Task: find the strain along [100] under uniaxial stress that brings the mean nearest-neighbour distance of RuTe2 (Pnnm) to 2.640 Å (tolerance 0.001 Å). Method: PBE+rVV10L, program: VASP. Runs can be carried out at 0, +1.2, +2.4 and +3.6 % and at no other setting.

The search begins at 0 %, where the value is 2.637 Å. The last result is too low, and stretching a crystal usually moves its atoms apart. Accordingly, +2.4 % is tried next. It yields 2.645 Å. From the last two runs, a straight line puts the target near +0.9 %. Taking the closest setting, +1.2 %, gives 2.641 Å. The result lies within the tolerance, and the search stops here, after three runs.